# Finding the biaxial strain in the (001) plane that gives TaNbO5 (Pm) a chosen band gap

For TaNbO5 (Pm), we look for the biaxial strain in the (001) plane that gives a band gap of 1.519 eV, to within 0.020 eV. Each run is a PBEsol calculation in Quantum ESPRESSO. The choice is restricted to -1.5, -0.75, 0, +0.75 and +1.5 %, since these are the only settings at which a run can be made.

Our first calculation is made at 0 %. It gives 1.744 eV.

The value is too high, but from one run we cannot tell the direction. So we try -1.5 %, which gives 2.136 eV.

A straight line through the last two runs reaches the target at about +0.86 %. The nearest setting available is +0.75 %, which gives 1.583 eV.

Since we are closer but not yet there, the next run goes further, to +1.5 %. It gives 1.523 eV.

This result lies within the tolerance, which completes the search.